The task is to determine the share of Te replaced by S at which the formation energy of Sb4Te3Se3 (C2/m) reaches -0.221 eV/atom, within 0.004 eV/atom. This is addressed by calculations with PET-MAD-S 1.6+D3(BJ) in UPET 0.3.1. Calculations are available only at the following settings: 0, 33.3, 66.7 and 100 %.

The starting point is 0 %. The result there is -0.202 eV/atom. With the first run at the limit of the range giving too high a value, the remaining settings all lie on one side of it. Of these, 33.3 % is taken next. The result is -0.221 eV/atom. The result agrees with the target of -0.221 eV/atom within the tolerance, so no further runs are needed.